Among crystals of the CsCl type, a crystal with a given maximum zone-centre phonon frequency without LO shift

Which of 9 crystals of the CsCl type has a maximum zone-centre phonon frequency without LO shift of 258 cm⁻¹, within 8 cm⁻¹? The maximum zone-centre phonon frequency without LO shift is calculated with AM05 in VASP for one candidate at a time.

For each candidate, earlier calculations give the volume per atom shown in the table.

```
candidate  volume per atom (Å³)
AlCo                       11.2
MgAg                       17.8
YCu                        20.2
LiAg                       15.1
AlCu                       12.9
ZnAg                       15.2
PtRu                       14.4
ScAg                       19.4
YAu                        22.4
```

Among crystals of the CsCl type, a larger volume per atom has mostly gone with a lower maximum zone-centre phonon frequency without LO shift in earlier results, and this guides the search.

The first candidate is PtRu, and its maximum zone-centre phonon frequency without LO shift comes out as 173 cm⁻¹. Too low a result calls for a smaller volume per atom, and AlCo, with 11.2 Å³, gives 346 cm⁻¹. By a linear estimate from the last two results, the target corresponds to a volume per atom of about 12.8 Å³. The closest remaining candidate, AlCu at 12.9 Å³, gives 260 cm⁻¹. The target of 258 cm⁻¹ is met by AlCu, which gives 260 cm⁻¹.